**Biaxial strain in the (0001) plane and the volume per atom of KTlBr2 (P-3m1)**

This section asks one question. What biaxial strain in the (0001) plane gives KTlBr2 (P-3m1) a volume per atom of 36.866 Å³, within 0.030 Å³? Runs with MS2 in VASP 6.6.1 settle it. We can compute results at -0.5, 0, +0.5 and +1 %, and at no other setting.

First, a run at 0 %. It gives 36.660 Å³. The value so far is too low. It is known that stretching a crystal usually gives it more volume. The next run therefore used +0.5 % and gave 36.862 Å³. This is close enough to the target of 36.866 Å³. The search stops here.